In this part we want to find the shear strain between [0001] and [11-20] at which the mean nearest-neighbour distance of CoNi3Si4 (R3) reaches 2.341 Å, within 0.002 Å. To answer this we ran calculations with PBE in VASP. The calculations could be done at 0, +2.25, +4.5 and +6.75 % only.

The first run, at +2.25 %, gives 2.351 Å. The value is above the target, but from a single run we do not know in which direction to move. A second run at +4.5 % gives 2.345 Å. The linear estimate from the last two runs is about +6.0 %. We used +6.75 %, the nearest available setting, which gives 2.336 Å. The target of 2.341 Å lies between the results for +4.5 % and +6.75 %, which are neighbouring settings, but neither result is within the tolerance. The closest one is +4.5 % with 2.345 Å. A straight line between the two results would reach the target at about +5.5 %.